Our goal is a crystal with a maximum zone-centre phonon frequency without LO shift of 965 cm⁻¹, within 20 cm⁻¹, among 12 crystals that contain lanthanum. With PBEsol in Quantum ESPRESSO, we calculate one candidate at a time until we find one.

To guide the choice, the table below lists the mean atomic mass of each candidate, which is already known.

| candidate | mean atomic mass (u) |
|---|---|
| LaH2 (fluorite) | 47.0 |
| LaNbC2 (P4/mmm) | 64.0 |
| Cs2LaAgCl6 (Fm-3m) | 72.5 |
| NaLi2LaSb2 (P-3m1) | 69.9 |
| LaRu2Si2 (I4/mmm) | 79.4 |
| LaHg (CsCl type) | 169.8 |
| LaOF (half-Heusler) | 58.0 |
| LaCuO2 (R-3m) | 58.6 |
| LaYO3 (R-3c) | 55.2 |
| LaAlS3 (R-3c) | 52.4 |
| LaPt2 (cubic Laves) | 176.4 |
| LaSO (Cmce) | 62.3 |

Among crystals that contain lanthanum, earlier results show that the maximum zone-centre phonon frequency without LO shift is mostly lower when the mean atomic mass is higher, which gives us a sensible order in which to test the candidates. The calculation for LaSO, our first candidate, yields 506 cm⁻¹. Since we are below the target, the next candidate should have a lower mean atomic mass. We choose LaH2, whose mean atomic mass is 47.0 u, and get 963 cm⁻¹. This crystal is therefore the one we were looking for, and the search ends here.